## Data on Cs2CdCl4 (I4/mmm): mean nearest-neighbour distance versus share of Cl replaced by F

The search described below seeks the share of Cl replaced by F at which Cs2CdCl4 (I4/mmm) has a mean nearest-neighbour distance of 2.90 Å, within 0.02 Å, with every run done with SevenNet-l3i5 in SevenNet. Runs are available at 0, 25, 50, 75 and 100 % and at no other settings, which means the setting in question can only be one of these.

Starting at 100 %, the calculation gives 2.48 Å. The first run sat at one end of the available settings, and its value came out too low. That left settings on one side only, so the search moved to 75 %, which gave 2.51 Å. Since the step was in the right direction yet too small, the next setting, 50 %, lies further on. It gives 2.53 Å. The result moved toward the target without reaching it, so the search goes on to 25 %, where the value is 2.68 Å. The change went the right way but fell short, and a run further along, at 0 %, yields 2.91 Å. The result is within the tolerance of the target, which concludes the search.